Searching crystals that contain lead for a chosen density

The aim was to find, among 11 crystals that contain lead, one whose density is 3.6 g/cm³ to within 0.3 g/cm³, calculating candidates one after another with PBEsol in VASP 6.6.1.

Below, each candidate is shown with its known mean atomic mass.

| candidate | mean atomic mass (u) |
|---|---|
| Si10GePb (Cm) | 46.72 |
| Pd6SnPb (Fm-3m) | 120.55 |
| CaZrSnPbO6 (F-43m) | 55.32 |
| Ca3PbS4 (Pm-3m) | 56.96 |
| YCdPb (half-Heusler) | 136.17 |
| Ge2Pb3C (I-4m2) | 129.81 |
| Hg3PbTe3Se (P4/mmm) | 158.84 |
| SnPb3 (C2/m) | 185.08 |
| CsRbPb2Br6 (P4/mmm) | 111.22 |
| YPt2PbP (P4/nmm) | 143.45 |
| Pb4Te3Se (P4/mmm) | 161.32 |

The choice is guided by earlier results for crystals that contain lead, in which a higher mean atomic mass mostly came with a higher density.

The first candidate is SnPb3, whose density comes out as 10.5 g/cm³.

Since the result is too high, we chose Ca3PbS4, whose mean atomic mass is lower at 56.96 u, and obtained 4.0 g/cm³.

A linear estimate from the last two results points to a mean atomic mass of about 49.08 u. Among those left, Si10GePb (46.72 u) is closest, with a result of 3.6 g/cm³.

This is within the tolerance, so the crystal sought has been found after three runs.